Finding the strain along [001] under uniaxial stress that gives LaMg (CsCl type) a chosen uniaxial stress

For LaMg (CsCl type), which strain along [001] under uniaxial stress gives a uniaxial stress of -0.5 GPa, to within 0.1 GPa? Calculations with LDA, run in VASP 6.6.1, will tell us. The runs are restricted to -2, -1, +1 and +2 %, and no other settings can be used.

Starting at +1 %, we obtain 0.2 GPa.
The current value is too high, and more stretching needs more tensile stress. This points towards -2 %, where the result is -0.5 GPa.
This is within the tolerance, so the search stops here.